## The band gap across crystals of space group Imm2: locating a target value

The target is a band gap of 0.61 eV ± 0.10 eV. Among 13 crystals of space group Imm2, candidates are calculated one by one using PBEsol+D3(BJ) (SIESTA 5.4.2). For each candidate, the mean nearest-neighbour distance is available from earlier calculations and is given in the table below.

```
candidate     mean nearest-neighbour distance (Å)
AlIn2SbAs2                                 2.5882
Al2GaP3                                    2.3546
Ga2InSb3                                   2.6593
Al2BP3                                     2.1110
CsRbTl2BrCl5                               2.8387
Ga2InAs3                                   2.4724
Ga7Sb4P3                                   2.4891
Al7Sb4P3                                   2.5008
GaIn4SbAs4                                 2.5739
Al3As2P                                    2.3923
SrSi6N8                                    1.7807
P3N5                                       1.6755
Al2InP3                                    2.3796
```

The selection is guided by earlier results for crystals of space group Imm2: in these, the band gap mostly falls as the mean nearest-neighbour distance rises. The first calculation, for P3N5, yields 2.48 eV. The next candidate, Al2GaP3, has a larger mean nearest-neighbour distance of 2.3546 Å, chosen because the last result was too high. Its result is 1.41 eV. This is above the target, so the next candidate has a larger mean nearest-neighbour distance: AlIn2SbAs2, with a mean nearest-neighbour distance of 2.5882 Å. It gives 0.16 eV. Linear estimate: mean nearest-neighbour distance of about 2.5041 Å. Among the remaining candidates, Al7Sb4P3 (2.5008 Å) is nearest and yields 0.63 eV. This is the crystal that was sought, and the search ends.